This search determines the thickness of a film with (110) faces that brings the band gap of CsCl (rock salt) to 3.834 eV, within 0.020 eV. Calculations use PBE and are performed in VASP. Runs are available only at the following settings: 7.5, 12.5, 17.5 and 22.5 Å.

Starting at 17.5 Å, the result is 4.177 eV.

This is above the target. One run does not show in which direction to move, so a second run is made at 7.5 Å. It gives 3.848 eV. The result agrees with the target of 3.834 eV within the tolerance. The search is complete after two runs.